# The biaxial strain in the (001) plane at which InTlAsBr (Fmmm) attains a chosen density

We next determine the biaxial strain in the (001) plane that gives InTlAsBr (Fmmm) a density of 6.066 g/cm³, within 0.020 g/cm³, through a series of PBE calculations in VASP 6.6.1. Runs are available at -1.5, 0, +1.5 and +3 % and at no other settings.

The first run, at 0 %, gives 6.293 g/cm³. The value so far is too high. Since stretching a crystal usually lowers its density, the next run moved to +3 %, which gave 6.076 g/cm³. This meets the target of 6.066 g/cm³ within the tolerance, which concludes the search.